## The band gap of crystals that contain nitrogen: locating a chosen value

One at a time, 8 crystals that contain nitrogen are calculated with PBEsol in Quantum ESPRESSO until one shows a band gap of 1.958 eV, within 0.070 eV. All structures had first been relaxed with LDA.

For every candidate the mean atomic mass is already known, as listed below.

```json
[
  {"candidate": "TaNbN2 (Imm2)", "mean atomic mass (u)": 75},
  {"candidate": "Nb5N6 (P6_3/mcm)", "mean atomic mass (u)": 50},
  {"candidate": "ZnGeN2 (Pna2_1)", "mean atomic mass (u)": 42},
  {"candidate": "Zr2Hf2C3N (R3m)", "mean atomic mass (u)": 74},
  {"candidate": "ZrMoN2 (P-3m1)", "mean atomic mass (u)": 54},
  {"candidate": "YScIn2N4 (P2/m)", "mean atomic mass (u)": 52},
  {"candidate": "Sc3GaIn2N6 (C2/m)", "mean atomic mass (u)": 43},
  {"candidate": "WMoN2 (Pnnm)", "mean atomic mass (u)": 77}
]
```

Among crystals that contain nitrogen, a higher mean atomic mass has mostly gone with a smaller band gap in earlier results, and this guides the search. First comes Nb5N6, with a band gap of 0.000 eV. Since the result is too low, the next candidate has a lower mean atomic mass. This is ZnGeN2, at 42 u, and it gives 1.984 eV. Since this is within the tolerance of the target value, this crystal is the one that was looked for, found after two runs.